Using VASP with r2SCAN, 11 crystals that contain scandium are screened one at a time for a c-axis lattice thermal conductivity at 300 K of 44.8 W/(m K), within 2.0 W/(m K).

The mean atomic mass of every candidate is already known and is listed below.

```
candidate,structure,mean atomic mass (u)
Sc2Al3InN6,P-3m1,30.8
ScAl2Ga3N6,P-4m2,32.7
ScGa5N6,P-4m2,39.8
Sc2AlIn2N5,R-3m,41.7
YSc2In2N5,R-3m,47.8
ScInN2,I4_1/amd,46.9
ScAl5N6,P-4m2,22.0
Sc2Ga3InN6,P-3m1,41.5
Y3Sc2InN6,P-3m1,46.3
MgScNO,P4/mmm,24.8
CsScSe2,R-3m,84.0
```

Earlier results for crystals that contain scandium show that those with a higher mean atomic mass mostly have a lower c-axis lattice thermal conductivity at 300 K. This guides the choice of candidates. ScAl2Ga3N6 was calculated first and gives 29.6 W/(m K). Too low. Moving to a lower mean atomic mass, the next candidate is ScAl5N6 (22.0 u), which gives 45.8 W/(m K). Since this crystal fits, the search stops after two runs.